In this protocol the electronic permittivity of 12 crystals of two elements is calculated one crystal after the other with PBEsol in Quantum ESPRESSO 7.5 until one of them reaches 2.10 within 0.09. Earlier calculations provide the band gap for every candidate, and these values are collected in the table below.

\begin{tabular}{lrr}
\hline
candidate & structure & band gap (eV) \\
\hline
NaBr & rock salt & 4.06 \\
KO & P6\_3/mmc & 2.28 \\
KBr & rock salt & 4.34 \\
CsO & P-62m & 1.93 \\
SrCl2 & fluorite & 5.26 \\
BeF2 & P3\_121 & 8.33 \\
LiBr & rock salt & 4.98 \\
RbF & rock salt & 5.62 \\
SiO2 & P4\_12\_12 & 5.59 \\
LiI & CsCl type & 2.15 \\
Ca3P2 & P-3m1 & 0.87 \\
RbBr & P6\_3/mmc & 4.11 \\
\hline
\end{tabular}

Earlier results for crystals of two elements show that those with a larger band gap mostly have a lower electronic permittivity, and this guides the choice of the next candidate.

The calculation for CsO, the first candidate, yields 3.40.

Since the result lies above the target, we turn to a crystal with a larger band gap, namely NaBr at 4.06 eV. It gives 2.94.

By a straight line through the last two results, the target lies near a band gap of 7.95 eV. BeF2 comes closest among the rest (8.33 eV) and gives 1.82.

This is too low, so the next candidate should have a smaller band gap. We choose RbF, whose band gap is 5.62 eV, and obtain 2.14.

Since the value falls inside the tolerance, the search ends here with this crystal as the one sought.